At what share of Al replaced by Zn does the lattice parameter c of NbAl6W (P4/mmm) reach 8.390 Å, within 0.001 Å? Calculations with PBEsol in the unnamed code are used to answer this. Only the settings 0, 2.08, 4.17 and 8.33 % may be used for the runs.

Starting at 4.17 %, one obtains 8.394 Å. The result lies above the target. To learn which way to go, a second calculation is made at 8.33 %, giving 8.402 Å. The straight line through the two most recent results meets the target at about 2.1 %. The nearest possible setting is 2.08 %, and it gives 8.393 Å. The change was in the right direction but too small, and 0 %, further along, is tried next, giving 8.390 Å. This falls within the tolerance of the target, so the search ends.